A target shear modulus among crystals that contain cadmium

We search 10 crystals that contain cadmium for a shear modulus of 16.93 GPa, within 2.00 GPa, calculating one candidate after another with SevenNet-0+D3(BJ) in SevenNet.

For each candidate, the volume per atom is already known from earlier calculations, as listed here.

```json
[
  {"candidate": "MgCdHg2Te4", "structure": "Pc", "volume per atom (Å³)": 34.56},
  {"candidate": "CdTiO3", "structure": "R3c", "volume per atom (Å³)": 11.49},
  {"candidate": "MgCdTe2", "structure": "R3m", "volume per atom (Å³)": 33.79},
  {"candidate": "MgCdS2", "structure": "R3m", "volume per atom (Å³)": 23.69},
  {"candidate": "CdHg5Se3S3", "structure": "Pm", "volume per atom (Å³)": 27.64},
  {"candidate": "CdS", "structure": "wurtzite", "volume per atom (Å³)": 25.31},
  {"candidate": "Be4CdSe5", "structure": "I-4m2", "volume per atom (Å³)": 18.81},
  {"candidate": "MgCdSn2O6", "structure": "R3", "volume per atom (Å³)": 12.31},
  {"candidate": "Ga2CdO4", "structure": "spinel", "volume per atom (Å³)": 11.73},
  {"candidate": "MgCdH4O4", "structure": "C2/m", "volume per atom (Å³)": 9.05}
]
```

We can use what is known for crystals that contain cadmium. In earlier results, those with a larger volume per atom mostly had a lower shear modulus, so that is how we pick.

Starting with CdHg5Se3S3, we get 7.39 GPa.

Since that is too low, we choose MgCdS2, with a smaller volume per atom of 23.69 Å³, and obtain 17.76 GPa.

So this crystal is the one we were looking for.